The question is which of 13 crystals that contain tungsten has a formation energy of -0.73 eV/atom, within 0.10 eV/atom. The formation energy is calculated with LDA in VASP, one candidate at a time. The mean atomic mass of each candidate is already known and is listed in the following table.

```
candidate  structure  mean atomic mass (u)
ZnCdW2O8          P2                    56
WP              Pnma                   107
VWO5            Amm2                    45
WPI            P-6m2                   114
WN           WC type                    99
WMoSe4         P-6m2                    99
TaNb2W5       I4/mmm                   161
HfTiWN3         P3m1                    75
TiAl6W        P4/mmm                    49
TiZnWO6           Cm                    44
ZrWSiN           R3m                    79
W2N             R-3m                   127
WB          I4_1/amd                    97
```

Earlier results for crystals that contain tungsten show that those with a higher mean atomic mass mostly have a higher formation energy, and this trend guided the choice. The initial candidate, WB, has a calculated formation energy of -0.42 eV/atom. Too high a value calls for a lower mean atomic mass, so ZrWSiN, with 79 u, follows and gives -0.68 eV/atom. This crystal is therefore the one that was sought, and the search ended there.